Question: which of 8 elemental crystals has a maximum zone-centre phonon frequency without LO shift of 104.07 cm⁻¹, within 6.00 cm⁻¹? We calculate the maximum zone-centre phonon frequency without LO shift with revPBE in SIESTA, one candidate at a time.

From earlier calculations, the mean nearest-neighbour distance of each candidate is already known:

```
candidate      mean nearest-neighbour distance (Å)
Ti (hcp)                                    2.8956
Li (hcp)                                    3.0811
Ag (hcp)                                    2.9544
Hf (hcp)                                    3.1504
Cu (hcp)                                    2.5872
Ir (hcp)                                    2.7419
Al (P6_3/mmc)                               2.8420
Si (diamond)                                2.3852
```

In earlier results for elemental crystals, mean nearest-neighbour distance and maximum zone-centre phonon frequency without LO shift mostly move in opposite directions: a larger mean nearest-neighbour distance, a lower maximum zone-centre phonon frequency without LO shift. That tells us where to look. Starting with Ti, we get a maximum zone-centre phonon frequency without LO shift of 171.55 cm⁻¹. Too high. So next a crystal with a larger mean nearest-neighbour distance: Ag, whose mean nearest-neighbour distance is 2.9544 Å. It gives 168.25 cm⁻¹. Too high, so we go to a larger mean nearest-neighbour distance: Li (3.0811 Å), which gives 321.23 cm⁻¹. Li went the wrong way, against the rule of thumb. The mean nearest-neighbour distance does not decide everything. We continue. Since that is too high, we pick a crystal with a larger mean nearest-neighbour distance, namely Hf at 3.1504 Å. It gives 101.63 cm⁻¹. This is the crystal that was sought, with a value matching 104.07 cm⁻¹.